We look for the pressure at which Ga3InO6 (Cm) has a density of 6.047 g/cm³, within 0.010 g/cm³. All runs use PBE in VASP. Runs are possible only at 0, 2.5, 5 and 7.5 GPa.

Run 1 at 0 GPa gives 5.851 g/cm³. So far the result is too low, and pressure raises the density. The search therefore moves to 2.5 GPa, giving 5.954 g/cm³. A straight line through the last two runs reaches the target at about 4.8 GPa. The nearest available setting, 5 GPa, gives 6.053 g/cm³. That lies within tolerance of the target of 6.047 g/cm³. The search ends after three runs.

The table lists every run above in the order it was made.

```
pressure (GPa),density (g/cm³)
0,5.851
2.5,5.954
5,6.053
```